At what pressure does the volume per atom of Si (Pm-3m) come to 14.57 Å³, within 0.06 Å³? To answer this, we carried out LDA calculations with SIESTA. Runs could be performed only at 0, 2.5, 5 and 10 GPa.

Starting at 0 GPa, we obtain 15.73 Å³. At this point the value is too high. It is known that pressure lowers the volume per atom. Following this, we chose 5 GPa, which gives 15.10 Å³. A straight line through the last two runs reaches the target at about 9.2 GPa. The nearest available setting is 10 GPa, which gives 14.57 Å³. The result falls within the tolerance, which completes the search after three runs.

The table below lists all runs described above, in the order in which they were carried out.

| pressure (GPa) | volume per atom (Å³) |
|---|---|
| 0 | 15.73 |
| 5 | 15.10 |
| 10 | 14.57 |